This entry records a search over biaxial strain in the (0001) plane for GeSn2Se3 (P-3m1). The target is a mean nearest-neighbour distance of 2.929 Å, within 0.001 Å, and each run is a MACE-MPA-0 calculation in MACE. The available runs cover -2.25, -1.5, -0.75 and 0 % and nothing in between.

The run at 0 % comes out at 2.934 Å. At this point the value was too high, and it is known that stretching a crystal usually moves its atoms apart. Following that, I tried -1.5 %, which gave 2.923 Å. The linear estimate from the last two points is -0.68 %. I take -0.75 % as the nearest available setting. It gives 2.929 Å. This lies close enough to the target of 2.929 Å, and I stopped after three runs.